### MgGa2O4 (spinel): the biaxial strain in the (001) plane for a given band gap

Wanted is the biaxial strain in the (001) plane at which the band gap of MgGa2O4 (spinel) comes to 3.49 eV, give or take 0.02 eV. The answer comes from calculations with LDA in VASP 6.6.1. Results can be obtained at 0, +1.5, +3 and +4.5 % only.

The first run is at +3 % and gives 3.24 eV. The value is below the target. With one point the direction is unknown. A second run at +4.5 % gives 3.12 eV.

Joined by a straight line, the last two runs reach the target at about −0.1 %. So the next run is at 0 %, the nearest setting available. It gives 3.50 eV. This is within the tolerance of the target. The search ends with three runs in total.